Question: which of these 10 crystals that contain gallium reaches an effective electron mass of 0.110 mₑ, within 0.005 mₑ? We answer it with PBE+D3 in GPAW, one candidate per run. We did not relax the structures with the same method. The relaxation was done before, with PBE. The table below shows the minimum direct gap for each candidate. These values come from earlier calculations.

\begin{tabular}{lrr}
\hline
candidate & structure & minimum direct gap (eV) \\
\hline
Ga3InN4 & Pm & 0.9 \\
Ga3InP4 & Pm & 0.9 \\
Ga4In4As3P5 & Cm & 0.3 \\
AlGaTlP3 & Imm2 & 0.7 \\
AlGa2InO6 & R3 & 2.6 \\
Ga3AlN4 & Pm & 2.3 \\
Al2Ga3InN6 & P3m1 & 1.1 \\
ZnGa4CdO8 & C2/m & 0.7 \\
GaCuSeS & Cc & 0.4 \\
Ga2InN3 & P6\_3mc & 0.5 \\
\hline
\end{tabular}

For crystals that contain gallium, earlier results show that a larger minimum direct gap mostly goes with a larger effective electron mass. We use this to pick the next candidate.

1. First we calculate Ga2InN3. Its effective electron mass is 0.078 mₑ.
2. This is too low. So we pick a crystal with a larger minimum direct gap: Ga3InN4, with 0.9 eV. It gives 0.107 mₑ.

The search ends here, after two runs. This is the crystal we looked for.